# Finding the biaxial strain in the (110) plane at which MoSi2 (I4/mmm) has a given density

We want the density of MoSi2 (I4/mmm) to be 6.19 g/cm³, within 0.01 g/cm³. The question is which biaxial strain in the (110) plane gives this. Calculations with PBEsol in the unnamed plane-wave code answer it. Only the following settings can be computed: 0, +0.75, +1.5 and +2.25 %.

The first setting is 0 %. The value there is 6.35 g/cm³. We have a value that is too high. It is known that stretching a crystal usually lowers its density. This points to +0.75 % as the next setting. That run gives 6.27 g/cm³. Fit a straight line to the last two points. The target falls at about +1.50 %. So the next run is at +1.5 %. It gives 6.19 g/cm³. The result lies within the tolerance. We are done after three runs.